We look for a crystal among 12 crystals of space group P-3m1 that contain oxygen whose volume per atom is 10.431 Å³, to within 0.100 Å³. Each candidate is calculated in turn with LDA, using VASP. The following table lists the candidates together with their known mean atomic mass.

| candidate | mean atomic mass (u) |
|---|---|
| LaYTi2O6 | 42.0 |
| Ce2HfO6 | 61.6 |
| Na3TaSb2O9 | 42.5 |
| ZnIn2SnO4 | 59.7 |
| La2O3 | 65.2 |
| LaLuAl2O6 | 46.4 |
| LuScAl2O6 | 37.0 |
| Y2SO2 | 48.4 |
| ZnAu2SnO4 | 80.3 |
| Ca2CdO3 | 40.1 |
| Sc2GaInO6 | 37.0 |
| Ba2LaRu3O9 | 57.4 |

The choice of candidates is guided by earlier results for crystals of space group P-3m1 that contain oxygen, in which a higher mean atomic mass mostly came with a larger volume per atom. Starting with Ba2LaRu3O9, we obtain a volume per atom of 12.155 Å³. Since the value is too high, the next candidate is Na3TaSb2O9, with a lower mean atomic mass of 42.5 u. Its result is 11.890 Å³. To bring the value down, we go to a lower mean atomic mass. The candidate LuScAl2O6, at 37.0 u, gives 10.459 Å³. It matches the target of 10.431 Å³ within the tolerance, and the search stops after three runs.